The aim was to find the biaxial strain in the (001) plane at which the band gap of BaSrHfTiO6 (Pmmm) reached 2.314 eV, within 0.007 eV. This was done with PBE calculations in GPAW. The calculations were restricted to the settings -0.5, 0, +0.5 and +1 %, and no other values were accessible.

A first run was made at 0 % and gave 2.337 eV. Too high a value had been obtained, and with only one run the direction was unclear. At +1 %, the second run gave 2.265 eV. A linear estimate from the last two runs put the target at about +0.32 %, so the next run was made at the nearest available setting, +0.5 %. It gave 2.301 eV. No setting met the tolerance. The neighbouring settings 0 % and +0.5 % bracketed the target of 2.314 eV, and the nearer result came from +0.5 %, at 2.301 eV. Linear interpolation between them placed the target at about +0.32 %.